The question here is which thickness of a film with (010) faces brings the ionisation energy of InAgS2 (Pna2_1) to 5.974 eV, with a tolerance of 0.010 eV. The runs were done with LDA in VASP. Before these calculations, all structures had been relaxed with r2SCAN. The set of possible settings is limited to 4.1, 8.2, 12.3 and 16.3 Å.

The first run, at 12.3 Å, gives 6.009 eV. This is too high, and one run does not tell us which way to go. A second run at 8.2 Å gives 6.090 eV. Since the last step went the wrong way, we try 16.3 Å on the opposite side. It gives 5.967 eV. This is within the tolerance, so the search ends here.